Target: a volume per atom of 13.83 Å³ for KLaAu4O8 (I-4), within 0.03 Å³. Parameter: biaxial strain in the (001) plane. Method: PBEsol in Quantum ESPRESSO 7.5. Runs are limited to -1, 0, +1 and +2 %.

A first calculation at 0 % yields 14.01 Å³.

Given that the present value is too high and that stretching a crystal usually gives it more volume, the appropriate next setting is -1 %. It gives 13.83 Å³.

The deviation from the target is within the tolerance, which ends the search.